### TiO2 (I4_1/amd): maximum zone-centre phonon frequency without LO shift as controlled by biaxial strain in the (110) plane

Using RPBE in SIESTA 5.4.2, the biaxial strain in the (110) plane was adjusted from run to run to bring the maximum zone-centre phonon frequency without LO shift of TiO2 (I4_1/amd) to 603 cm⁻¹, within 1 cm⁻¹. The available settings are limited to -3, -2, -1 and 0 %.

Run 1 is at 0 % and gives 588 cm⁻¹. An undershoot at the very first run, which used the outermost setting, leaves a single direction open. Moving one step in that direction, to -1 %, gives 592 cm⁻¹.

The last two runs, joined by a straight line, point to about -3.8 %. Taking the nearest available setting, -3 %, gives 610 cm⁻¹. From a linear estimate the target should lie at roughly -2.2 %. The run is made at -2 %, the closest available setting, and returns 602 cm⁻¹. At -2 %, with 602 cm⁻¹, the target of 603 cm⁻¹ is met. The search took four runs.